This section asks which biaxial strain in the (001) plane gives CaF2 (fluorite) a volume per atom of 13.75 Å³, within 0.05 Å³, and answers it with AM05 calculations in SIESTA. Calculations can be done at 0, +1.5, +3 and +4.5 % and at no other setting.

The first value, obtained at +4.5 %, is 14.36 Å³.

It is known that stretching a crystal usually gives it more volume. With the current value too high, the search continues at +1.5 %, which yields 13.75 Å³. This is within the tolerance, and the search ends.